At what pressure does the lattice parameter a of YAl2Si2 (P-3m1) come to 4.1453 Å, within 0.0060 Å? Calculations with PBEsol in the unnamed code will settle this. It is worth stating the constraint explicitly: the only settings available for runs are 0, 2, 4, 6 and 8 GPa.

We begin at 0 GPa and obtain 4.1763 Å.

The value so far is too high. Since pressure usually shortens the lattice parameters, the next setting should lie on the side this indicates, and so we take 2 GPa, which gives 4.1446 Å.

That lies within the tolerance of the target, so the search ends here.

An interpolation between the runs places exactly 4.1453 Å at roughly 1.96 GPa.